Among 8 crystals of space group R-3m, a crystal is sought whose maximum atomic spin moment is 1.39 μB, within 0.04 μB. Each candidate is calculated in turn with RPBE, using SIESTA. Structural relaxation had been carried out earlier with PBEsol, not with the method of these calculations. Values of density of states near the Fermi level from prior calculations are available for all candidates:

| candidate | DOS within 0.2 eV of the Fermi level (states/eV per atom) |
|---|---|
| Co3PtGeS2 | 0.76 |
| Co2PtRh | 1.19 |
| Co2Ni2Ag | 1.22 |
| Co3PtSiS2 | 0.70 |
| Co2NiRh | 1.25 |
| AlCo2Rh | 1.19 |
| Co2Ni2Cu | 1.08 |
| Co2RhIr | 1.40 |

Previous calculations on crystals of space group R-3m show a tendency for the maximum atomic spin moment to be larger when the density of states near the Fermi level is higher, and this informs the selection.

For the first candidate, Co3PtSiS2, the maximum atomic spin moment is found to be 0.76 μB. The value lies below the target. The next candidate has a higher density of states near the Fermi level: Co2Ni2Cu, at 1.08 states/eV per atom, which gives 1.64 μB. The value lies above the target. The next candidate has a lower density of states near the Fermi level: Co3PtGeS2, at 0.76 states/eV per atom, which gives 0.84 μB. The search ends here without a match. On the results so far and the rule guiding the search, the sought crystal should have a density of states near the Fermi level between 0.76 states/eV per atom and 1.08 states/eV per atom, but none of the untried candidates falls in that range. The nearest result was that of Co2Ni2Cu, at 1.64 μB.